Searching films with (10-10) faces for a crystal with a wanted work function

Among 15 films with (10-10) faces, we look for a work function of 2.914 eV, allowing 0.080 eV. Candidates are calculated one after another with PBE in SIESTA.

For each candidate, the mean nearest-neighbour distance is already known from earlier calculations:

```
candidate           crystal structure                     film  mean nearest-neighbour distance (Å)
LiTiS2(10-10)                   P-3m1                    5.9 Å                                 2.43
SrInBi(10-10)                       –   9 Å, Bi at the surface                                 3.17
NiAuSn2(10-10)                  P-3m1                   10.8 Å                                 2.64
ZrHf(10-10)                      R-3m                    3.6 Å                                 2.94
NiRu(10-10)                      R-3m                    6.0 Å                                 2.50
GaSe(10-10)                 NiAs type                   13.3 Å                                 2.75
InCuO2(10-10)                    R-3m                    4.8 Å                                 1.90
ZnAl2(10-10)                CdI2 type                    7.3 Å                                 2.69
Ru(10-10)                           –  12 Å, Ru at the surface                                 2.64
Zn(10-10)                         hcp                    9.2 Å                                 2.64
SrMgIn(10-10)                       –   9 Å, Mg at the surface                                 3.23
AuSn(10-10)                 NiAs type                   15.3 Å                                 2.85
W3Mo3Si2Ge4(10-10)                  –   8 Å, Si at the surface                                 2.51
Na2MgSn(10-10)               P6_3/mmc                   13.0 Å                                 3.06
PdSb(10-10)                 NiAs type                   10.7 Å                                 2.74
```

Earlier results for films with (10-10) faces show that those with a larger mean nearest-neighbour distance mostly have a smaller work function, which guides our choice among them. Zn(10-10) comes first, and its work function is 3.561 eV. To bring the value down, the search moves to a larger mean nearest-neighbour distance and takes ZrHf(10-10) (2.94 Å), which gives 3.262 eV. The value is above the target. The next candidate should have a larger mean nearest-neighbour distance. Na2MgSn(10-10) has 3.06 Å, and it gives 2.844 eV. This is the crystal we were after, which completes the search.